Among 11 films with (110) faces, the aim is to find one with an electron affinity of 1.02 eV, within 0.10 eV, calculating one candidate at a time with HSE06+D3(BJ) in VASP. Structural relaxation had already been done with PBE, and the calculations use those structures. For each candidate, the band gap is already known from earlier calculations and is given in the following table.

\begin{tabular}{lrrr}
\hline
candidate & crystal structure & film & band gap (eV) \\
\hline
AlAs(110) & zinc blende & 10.1 Å & 1.46 \\
Al5As3P2(110) & – & 10 Å, P at the surface & 1.46 \\
Al5Sb2As3(110) & – & 10 Å, Sb at the surface & 0.89 \\
InSb(110) & zinc blende & 4.7 Å & 1.68 \\
CsCl(110) & rock salt & 17.5 Å & 5.32 \\
LuN(110) & rock salt & 10.1 Å & 1.56 \\
SrTe(110) & rock salt & 7.1 Å & 1.65 \\
HgSe(110) & zinc blende & 19.9 Å & 0.52 \\
KBH4(110) & F-43m & 11.9 Å & 6.38 \\
CuCl(110) & zinc blende & 9.6 Å & 2.70 \\
InAs(110) & zinc blende & 13.1 Å & 1.08 \\
\hline
\end{tabular}

Earlier results for films with (110) faces show that those with a larger band gap mostly have a smaller electron affinity. This guides the choice among the candidates.

First, CuCl(110) is calculated, giving an electron affinity of 3.77 eV. With the value too high, KBH4(110) follows, having a larger band gap of 6.38 eV. It gives 1.01 eV. This crystal is therefore the one that was sought.